To locate the pressure that brings the mean nearest-neighbour distance of ZnTe (P6_422) to 2.585 Å (tolerance 0.005 Å), we carried out a series of PBEsol calculations with VASP 6.6.1. Calculations are available only at the following settings: 0, 2, 4, 6 and 8 GPa.

At 4 GPa, the calculation gives 2.610 Å. It is known that pressure usually brings the atoms closer together. As the value so far was too high, the search moved to 8 GPa, where the result was 2.568 Å. A straight line through the last two runs reaches the target at about 6.4 GPa. The nearest available setting, 6 GPa, gives 2.588 Å. The result is within the tolerance, so no further runs were required.